Objective: a mean nearest-neighbour distance of 3.1019 Å ± 0.0006 Å for Zr3Hf4Sn (Pmm2), reached by adjusting the strain along [010] under uniaxial stress. Method: MACE-MPA-0, run in MACE 0.3.16. The search is confined to -1.5, -1, -0.5 and 0 %, since runs are possible at these settings only.

At -1.5 %, the first calculation yields 3.0940 Å.

The result so far is too low, and stretching a crystal usually moves its atoms apart. On that basis the search continues with -1 %, which returns 3.0986 Å.

By a linear estimate the target lies at about -0.64 %. The nearest setting, -0.5 %, is run next and gives 3.1020 Å.

That meets the target of 3.1019 Å within the set tolerance, so no further runs are needed.